# Which of the crystals that contain lithium has the required transverse speed of sound

Which of 9 crystals that contain lithium has a transverse speed of sound of 2.396 km/s, within 0.040 km/s? To answer this, we calculate the transverse speed of sound of one candidate after another with r2SCAN in the unnamed code.

We have at our disposal the mean atomic mass of each candidate, listed in the table below.

```
candidate   structure  mean atomic mass (u)
BaCaLi2Bi2      P-3m1                   102
LiGa            Fd-3m                    38
LiPd2Si       Heusler                    62
NaLiAl2O4      C222_1                    18
LiSc2Co       Heusler                    39
LiCo2Sn       Heusler                    61
LiRePb2O6       Fm-3m                    70
LiSc2Rh       Heusler                    50
Li3Ag5O4         C2/m                    52
```

Earlier results for crystals that contain lithium show that those with a higher mean atomic mass mostly have a lower transverse speed of sound. This guides the choice of the next candidate.

1. For LiCo2Sn, the first candidate, the transverse speed of sound is found to be 3.143 km/s.
2. Since the value is too high, the next candidate should have a higher mean atomic mass. We choose LiRePb2O6 (70 u), which gives 2.127 km/s.
3. The last two results suggest, on a straight line, a mean atomic mass of about 68 u. We therefore calculate LiPd2Si, whose mean atomic mass of 62 u is the closest remaining, and obtain 2.419 km/s.

The value is within the tolerance of the target, and this crystal is the one sought.